Among 9 crystals that contain lithium, one with a formation energy of -1.1353 eV/atom (tolerance 0.0600 eV/atom) is wanted. Candidates are calculated singly with r2SCAN in the unnamed plane-wave code. The table lists the mean nearest-neighbour distance of each candidate, taken from earlier calculations.

\begin{tabular}{lrr}
\hline
candidate & structure & mean nearest-neighbour distance (Å) \\
\hline
Li2AgSb & F-43m & 2.865 \\
LiTaCu2S4 & P-42m & 2.339 \\
Li2YSbSe4 & P2/m & 2.842 \\
LiRh2Si2 & P4/mbm & 2.493 \\
LiNbF3 & P6\_3/mmc & 1.866 \\
LiAl3As2Se2 & P-4m2 & 2.448 \\
LiGaSiSe4 & I-4 & 2.343 \\
LiLa2MgAg4 & P4/mmm & 3.129 \\
Li2NbBiO6 & P4/m & 2.070 \\
\hline
\end{tabular}

Earlier results for crystals that contain lithium show that those with a larger mean nearest-neighbour distance mostly have a higher formation energy. This guides the choice of the next candidate.

We start with LiRh2Si2. Its formation energy comes out as -0.7863 eV/atom. Since the value is too high, we choose LiTaCu2S4, whose mean nearest-neighbour distance is smaller at 2.339 Å. The result is -0.9475 eV/atom. A straight line through the last two results puts the target at a mean nearest-neighbour distance of about 2.160 Å. Of the remaining candidates, Li2NbBiO6 comes nearest (2.070 Å) and gives -1.8867 eV/atom. No untried candidate has a mean nearest-neighbour distance between 2.070 Å and 2.339 Å, which is where the results and the search rule place the wanted crystal. The search therefore stops after three runs. Of all results, the one for LiTaCu2S4 came closest, at -0.9475 eV/atom.